### A search over crystals of three elements for a chosen minimum direct gap

The task is to find, among 13 crystals of three elements, a crystal whose minimum direct gap is 3.8 eV to within 0.1 eV. Each candidate is calculated in turn with HSE06, using VASP.

Earlier calculations already give the volume per atom for each candidate, as listed in the following table.

| candidate | structure | volume per atom (Å³) |
|---|---|---|
| CdZnS2 | I-42d | 22.511 |
| CsNa2Sb | Heusler | 32.828 |
| ScCuSe2 | I-42d | 24.653 |
| Pb3TeSe2 | P2/m | 31.108 |
| ScAuO2 | R-3m | 13.907 |
| ZnSnO3 | Amm2 | 16.818 |
| LuYN2 | P-3m1 | 14.033 |
| SrSnO3 | R-3c | 13.258 |
| NbTlF8 | Amm2 | 13.966 |
| HgPb4Te5 | C2/m | 33.380 |
| NaGaS2 | I-42d | 23.067 |
| InCuSe2 | I-42d | 24.878 |
| ZnBeO2 | I-42d | 9.035 |

Earlier results for crystals of three elements show that those with a larger volume per atom mostly have a smaller minimum direct gap, and we use this to guide the choice of candidates.

As a first candidate we take Pb3TeSe2, which gives 0.6 eV.

The result lies below the target. Following the rule of thumb, we pick a crystal whose volume per atom is smaller, namely SrSnO3 (13.258 Å³), and obtain 3.7 eV.

The search among the crystals is complete, since this one meets the target of 3.8 eV.